## Finding the biaxial strain in the (0001) plane that gives Co2Cu3 (R-3m) the wanted density

The goal is a density of 8.785 g/cm³ for Co2Cu3 (R-3m), within 0.040 g/cm³. We change the biaxial strain in the (0001) plane and calculate the density with EAM, using LAMMPS. The available settings are -3, -1.5, 0, +1.5 and +3 %. No other values can be used.

The search starts at −3 %, with a result of 9.284 g/cm³. The value so far is too high. Since stretching a crystal usually lowers its density, we move to −1.5 %. It gives 9.079 g/cm³.

A straight line through the last two runs reaches the target at about +0.7 %. The nearest available setting is 0 %. It gives 8.883 g/cm³. The step helped, but not enough. The next run is further on, at +1.5 %. It gives 8.699 g/cm³. The target 8.785 g/cm³ lies between the results for 0 % and +1.5 %. These two settings are neighbours. Neither result is within the tolerance. The closest is +1.5 %, with 8.699 g/cm³. A straight line between the two results reaches the target at about +0.8 %.